Finding the pressure at which CdSe (wurtzite) attains a chosen lattice parameter a

Using PBEsol+D3 in SIESTA, I searched for the pressure at which the calculated lattice parameter a of CdSe (wurtzite) equals 4.13 Å to within 0.01 Å. Calculations can be carried out only at the following settings: 0, 2, 4, 6 and 8 GPa.

I started the search at 0 GPa, which gave 4.28 Å. The value obtained so far was too high. Since pressure usually shortens the lattice parameters, I chose 2 GPa as the next setting, which gave 4.24 Å.

The last two runs, joined by a straight line, point to about 7.5 GPa. At 8 GPa, the closest available setting, I obtained 4.13 Å. With this value inside the tolerance, I stopped the search after three runs in total.